Selecting from crystals of space group Amm2 by density

Candidates from 9 crystals of space group Amm2 are calculated one by one with PBE in VASP until one has a density of 1.839 g/cm³ within 0.200 g/cm³.

The known mean atomic mass of the candidates is as follows:

```
candidate,mean atomic mass (u)
HfCo3Ir3As4,112.0
Zn4SeS3,54.6
ZrTi3N2,43.8
GaInAs2,83.6
K4Li2AsP,34.5
MgZnCd2O4,47.3
NaAgAuAs,100.7
Ti3Nb2VN6,38.7
SrHfO3,62.8
```

The choice uses the trend found earlier for crystals of space group Amm2: a higher mean atomic mass mostly comes with a higher density.

1. MgZnCd2O4 comes first and gives 5.166 g/cm³.
2. A lower mean atomic mass should lower the result, so Ti3Nb2VN6 (38.7 u) is calculated next, giving 6.540 g/cm³.
3. Ti3Nb2VN6 moved away from the target despite the rule of thumb, showing that the mean atomic mass does not decide alone. The search continues. Since the result is too high, we turn to a lower mean atomic mass and take K4Li2AsP (34.5 u). It gives 1.903 g/cm³.

The target is met by K4Li2AsP, at 1.903 g/cm³, after three runs.